Among 11 crystals of space group P-4m2, one with a shear modulus of 83.46 GPa, within 8.00 GPa, is sought. Calculations with GFN1-xTB in tblite are run one candidate at a time. We start from known values of the mean nearest-neighbour distance. Earlier calculations give them for all candidates, as listed below.

```
candidate  mean nearest-neighbour distance (Å)
TiSi3C4                                  1.920
Ge3C                                     2.230
Al4AsP3                                  2.396
In6AsP5                                  2.588
In3AsP2                                  2.591
AlInP2                                   2.439
Ga3InAs4                                 2.490
GeSnC14                                  1.654
Ga3AlAs4                                 2.468
SiGeC6                                   1.705
SiC3                                     1.696
```

For crystals of space group P-4m2, earlier results link the mean nearest-neighbour distance and the shear modulus. A larger mean nearest-neighbour distance mostly means a lower shear modulus. The choice of candidates follows this rule. The first candidate is Ge3C. Its shear modulus comes out at 46.61 GPa. Too low. A crystal with a smaller mean nearest-neighbour distance is next. TiSi3C4 has 1.920 Å and gives 85.69 GPa. This crystal is the one we looked for. The search ends here.